At which biaxial strain in the (0001) plane does the density of Co3Ni2Pd2 (R3m) reach 9.58 g/cm³, within 0.02 g/cm³? Calculations with PET-OMat-S in UPET are used to answer this question. Calculations are available only at the following settings: -1.6, -0.8, 0, +0.8 and +1.6 %.

A first calculation at 0 % yields 9.78 g/cm³. It is well established that stretching a crystal usually lowers its density. As the current result was too high, the setting +0.8 % was the sensible next choice, and it returned 9.67 g/cm³.

A straight line through the previous two results meets the target at approximately +1.45 %. Running at the nearest available setting, +1.6 %, gives 9.57 g/cm³. That is close enough to the target of 9.58 g/cm³, so the search stops after three runs.